We calculate the minimum direct gap of 13 crystals of space group Cm that contain sulfur one by one with r2SCAN in VASP until one lands within 0.07 eV of 1.90 eV.

Earlier calculations give the formation energy of each candidate, as listed below.

```
candidate    formation energy (eV/atom)
Mg5Zn3Se4S4                      -1.287
Al3InS6                          -1.103
Mg4TeSeS2                        -1.423
Pb2TeS                           -0.559
Zn4Te2SeS                        -0.687
Zn2Pb3Se2S3                      -0.672
MgPb4Se2S3                       -0.826
Hf2Ti2SeS7                       -1.619
NaGaHg2Se3S                      -0.626
MgCd5SeS5                        -0.925
MgCd5S6                          -0.938
ZnCd5SeS5                        -0.805
CaMg2CdS4                        -1.533
```

Among crystals of space group Cm that contain sulfur, those with a higher formation energy mostly have a smaller minimum direct gap, according to earlier results. We use this to choose the next candidate.

We start with Mg4TeSeS2, which gives 2.59 eV. To bring the value down, we pick a crystal with a higher formation energy, MgCd5S6 at -0.938 eV/atom. It gives 1.88 eV. The result lies within the tolerance, so this is the crystal we look for, found after two runs.